This entry searches 13 crystals that contain bismuth for one whose formation energy is -1.731 eV/atom to within 0.090 eV/atom. Candidates are calculated one after another with MACE-MPA-0, using MACE 0.3.16. For each candidate the volume per atom is already known from earlier calculations, and these values are collected in the following table.

| candidate | structure | volume per atom (Å³) |
|---|---|---|
| NaSn2BiO6 | R3 | 13.406 |
| BiSb | P2_1/m | 34.910 |
| NiAuBi2 | P-3m1 | 23.081 |
| ScBiO3 | Cc | 14.309 |
| Ca2TaBiO6 | P4/mmm | 15.186 |
| Li3Bi | Fm-3m | 18.993 |
| Sr2AlBiO6 | P4/mmm | 13.479 |
| Ge2Bi2Te4Se | Cm | 32.989 |
| SrBiIO2 | Cmcm | 24.185 |
| Ge2Bi2Se5 | Cm | 28.884 |
| RuBiO3 | R3c | 12.783 |
| BiO2 | P4_2/mnm | 15.896 |
| ScPb2BiO6 | Amm2 | 15.365 |

Among crystals that contain bismuth, a larger volume per atom has generally gone together with a higher formation energy in earlier results, which helps to decide which candidate to try.

The first candidate is Li3Bi, with a calculated formation energy of -0.542 eV/atom.

The value is too high, which points to a smaller volume per atom. The next choice, NaSn2BiO6 at 13.406 Å³, yields -1.692 eV/atom.

The value is close enough to the target of -1.731 eV/atom, so the search ends with this crystal.